Which of 8 crystals that contain gallium has a maximum zone-centre phonon frequency without LO shift of 682 cm⁻¹, within 20 cm⁻¹? I worked through them one at a time with MACE-MPA-0 calculations in MACE. The table below lists the volume per atom of every candidate, as known from earlier calculations.

```
candidate,volume per atom (Å³)
AlGa3In4N8 (P-4),13.54
GaB2AsN4 (Pm),9.17
Y2AlGa2N5 (I4mm),12.16
Ga3InSb4 (Cm),31.28
ZrGa2 (Cmcm),18.26
KGa9Co2 (P6/mmm),18.03
ScTaGa2Pt2 (Pmc2_1),16.62
Ga3InCd2O8 (R-3m),12.48
```

Among crystals that contain gallium, a larger volume per atom has mostly gone with a lower maximum zone-centre phonon frequency without LO shift in earlier results. I relied on that when picking candidates. The first run, on GaB2AsN4, gives 856 cm⁻¹. This is too high, so a crystal with a larger volume per atom is next: AlGa3In4N8, with 13.54 Å³. It gives 679 cm⁻¹. That matches 682 cm⁻¹, so this is the crystal I was after, found in two runs.